Among 12 films with (010) faces, the search looks for an ionisation energy of 6.0 eV, within 0.1 eV. Each candidate receives its own calculation with LDA in VASP.

Earlier calculations provide the mean nearest-neighbour distance of every candidate. The table shows these values.

| candidate | crystal structure | film | mean nearest-neighbour distance (Å) |
|---|---|---|---|
| SiGeSnN4(010) | P2_1/m | 7.8 Å | 1.7695 |
| ZnCdHgS3(010) | Imm2 | 4.0 Å | 2.3311 |
| Mg4CdO5(010) | Immm | 6.5 Å | 2.1046 |
| LaYSc2O6(010) | Cm | 6.8 Å | 2.0324 |
| K2PtS2(010) | Immm | 6.9 Å | 2.5783 |
| Si2N2O(010) | Cmc2_1 | 11.0 Å | 1.6467 |
| SiO2(010) | Cc | 12.8 Å | 1.5837 |
| LiSbSe2(010) | Cm | 8.4 Å | 2.5688 |
| Ta2O5(010) | Cmmm | 6.5 Å | 1.9169 |
| Ge2Sb2Se5(010) | Cm | 8.4 Å | 2.5972 |
| ZnCdSb3I(010) | Cc | 10.0 Å | 2.7004 |
| Li2TaNbN4(010) | C2/m | 6.1 Å | 1.9485 |

The search relies on a trend from earlier results for films with (010) faces: where the mean nearest-neighbour distance is larger, the ionisation energy is mostly lower. The first candidate is Mg4CdO5(010). Its ionisation energy is 5.3 eV. The value is too low, so SiGeSnN4(010), with a smaller mean nearest-neighbour distance of 1.7695 Å, comes next and gives 5.9 eV. The crystal therefore fits the target, which ends the search.